Here we search 11 crystals that contain selenium for a minimum direct gap of 1.96 eV, to within 0.04 eV. Each candidate is calculated in turn with HSEsol, using VASP. Structure relaxation was done separately, with PBE+D3(BJ), ahead of the calculations reported here.

Here is the mean atomic mass of every candidate, which is known beforehand.

\begin{tabular}{lr}
\hline
candidate & mean atomic mass (u) \\
\hline
ZrHfSe2S2 (P-3m1) & 82 \\
In2Se3 (Imm2) & 93 \\
MoSeS (P-3m1) & 69 \\
BiSb3Te2Se4 (Pm) & 115 \\
MoTeSe (P6\_3mc) & 101 \\
RuSe2 (Pa-3) & 86 \\
MoSe2 (P6\_3/mmc) & 85 \\
GeAsSe (Pnna) & 76 \\
W2TeSe3 (Pmn2\_1) & 122 \\
ZrHf2SeS5 (P3m1) & 76 \\
GaIn3Se4 (Pm) & 91 \\
\hline
\end{tabular}

For crystals that contain selenium, earlier data suggest the mean atomic mass and the minimum direct gap mostly move in opposite directions: a higher mean atomic mass usually means a smaller minimum direct gap. This steers the search. We start with In2Se3. Its minimum direct gap comes out at 1.01 eV. Too low, so the next pick has a lower mean atomic mass. That is MoSeS, at 69 u, and it comes out at 2.11 eV. That is too high, so a crystal with a higher mean atomic mass is next: GeAsSe, whose mean atomic mass is 76 u. It gives 1.99 eV. This crystal fits the target, and the search ends here.